The aim is to find the strain along [0001] under uniaxial stress at which BaZrO2 (R3m) has a band gap of 0.269 eV, to within 0.003 eV. Each run uses LAK in VASP 6.6.1. Relaxation of the structures was done separately, with PBE, before the present calculations. No setting other than -3, -2, -1 and 0 % is available for a run.

Starting at 0 %, the calculation returns 0.278 eV.

A value too high at the extreme setting leaves settings on one side only. Of these, −2 % comes next. Its result is 0.234 eV.

With the target between the values at −2 % and 0 %, the search moves to −1 %, which gives 0.262 eV.

The target of 0.269 eV falls between the results of the neighbouring settings −1 % and 0 %. Both results lie outside the tolerance, so no setting is found. Of the two, −1 % comes closest, with 0.262 eV. Interpolating linearly gives about −0.6 %.